## Which of the crystals that contain scandium reaches a given elastic constant C12

We calculate the elastic constant C12 of 11 crystals that contain scandium one by one with r2SCAN in the unnamed code until one reaches 75 GPa within 4 GPa. Previous calculations already determine the formation energy for every candidate, which the table summarises.

```
candidate      structure  formation energy (eV/atom)
Sc4Al3Ru           Im-3m                     −0.5547
LuScAlBiO6            R3                     −2.9425
ScAuSn      half-Heusler                     −0.8662
LiSc2Co          Heusler                     −0.0840
YSc4N5              I4/m                     −2.1056
YSc2N3             P-3m1                     −2.0711
ScAl           CsCl type                     −0.4936
Sc3InC             Pm-3m                     −0.8582
ScInO3               R32                     −2.8132
ScAlGaInO6            R3                     −2.6965
ScAlAg2O4          P-3m1                     −2.2792
```

Earlier results for crystals that contain scandium show that those with a higher formation energy mostly have a lower elastic constant C12. This guides the choice of candidates.

We begin with YSc2N3, which gives 100 GPa. The result is too high. A higher formation energy points to Sc3InC, with −0.8582 eV/atom, and the calculation gives 43 GPa. We continue with ScAuSn, whose formation energy is lower at −0.8662 eV/atom, because the last result is too low. This yields 75 GPa. This crystal meets the target of 75 GPa, and the search stops.